At what biaxial strain in the (001) plane does the mean nearest-neighbour distance of LuIr (CsCl type) come to 2.880 Å, within 0.001 Å? This is settled by calculations with PBEsol in GPAW. Runs could be performed at -0.5, 0, +0.5 and +1 % and at no other settings.

The first run, at 0 %, gives 2.870 Å. It is known that stretching a crystal usually moves its atoms apart. As the current value is too low, the next run uses +0.5 % and gives 2.875 Å.

A straight line through the last two runs reaches the target at about +1.00 %. The nearest available setting, +1 %, gives 2.880 Å. With this value inside the tolerance, no further runs are needed.